At which share of B replaced by Ga does BN (zinc blende) have a Young's modulus of 358.3 GPa, within 20.0 GPa? The calculations below, done with PET-OMAD-S in UPET, answer this. The available settings for runs are 0, 25, 50, 75 and 100 %, and no others.

At 75 %, the first run gives 317.0 GPa. The value is too low. With only one run the direction is unknown, so I tried 25 %, which gives 548.1 GPa.

With the target between the results at 25 % and 75 %, the next setting is 50 %, giving 416.3 GPa. There is no setting that meets 358.3 GPa within the tolerance. The results for the neighbouring settings 50 % and 75 % lie on either side of it, and neither is close enough. 75 % is the closer one, at 317.0 GPa. Joining the two results with a straight line gives about 65 % for the target.